For GaSb (zinc blende), I want to know at which thickness of a film with (110) faces the surface energy equals 0.574 J/m² to within 0.001 J/m². I run VASP with PBEsol at a series of settings to find out. Runs are possible only at 4.3, 8.6, 13 and 17.3 Å, so the answer has to come from these settings.

I started at 13 Å, which gives 0.571 J/m². This is too low. One run does not tell me which direction to go, so I made a second run at 4.3 Å, which gives 0.474 J/m².

Since the result moved away from the target, I reversed direction to 17.3 Å. There the value is 0.574 J/m². This meets the target within the tolerance, so I concluded the search after three runs.